**Strain along [110] under uniaxial stress as a handle on the maximum zone-centre phonon frequency without LO shift of TiO2 (I4_1/amd)**

The goal is to find the strain along [110] under uniaxial stress at which the maximum zone-centre phonon frequency without LO shift for TiO2 (I4_1/amd) comes to 607.2 cm⁻¹, within 0.4 cm⁻¹. I ran PBE calculations in VASP at several settings. Only -0.5, 0, +0.5 and +1 % are available as settings for the runs, so intermediate values can't be checked directly.

First run: 0 %, giving 601.4 cm⁻¹. The value is below the target, but a single run doesn't show the direction. A second run at +1 % gives 599.0 cm⁻¹. Since the step went the wrong way, I tried −0.5 % on the other side instead, which gives 607.1 cm⁻¹. That sits within the tolerance of the target, so no further runs are needed. Total: three runs.